### Finding the pressure that gives Li2O (antifluorite) a chosen minimum direct gap

This section follows a search for the pressure at which the minimum direct gap of Li2O (antifluorite) equals 8.09 eV within 0.04 eV, using G0W0@PBE in ABINIT 10.8.3. The crystal structures used here had been relaxed beforehand with PBEsol. We cannot choose the setting freely, because runs are possible only at 0, 2, 4 and 8 GPa.

At 4 GPa, the starting point, the result is 8.28 eV.

That is too high, and a single run does not show which way to move, so a second run follows at 0 GPa. It gives 7.88 eV.

Drawing a straight line through the last two results, we expect the target near 2.1 GPa. We run the closest available setting, 2 GPa, and obtain 8.09 eV.

This agrees with the target within the tolerance, which concludes the search.